Finding the pressure that gives SiGeSn2 (R3m) a chosen lattice parameter c

Using PET-OMAD-S in UPET 0.3.1, we look for the pressure that gives SiGeSn2 (R3m) a lattice parameter c of 20.758 Å, within 0.009 Å. We are restricted to the settings 0, 0.5, 1 and 1.5 GPa, since these are the only ones for which calculations can be run.

The first run, at 0 GPa, gives 20.945 Å.

It helps here to recall that pressure usually shortens the lattice parameters. The value obtained so far is too high, so the next run uses 1 GPa, on the side this indicates, and yields 20.817 Å.

A straight line through the last two points meets the target at about 1.46 GPa. The nearest available setting, 1.5 GPa, yields 20.758 Å.

With this result inside the tolerance, the search is complete. It took three runs.

It is useful to see the whole sequence at once, and the table below gives each run in the order in which it was made.

```
pressure (GPa),c (Å)
0,20.945
1,20.817
1.5,20.758
```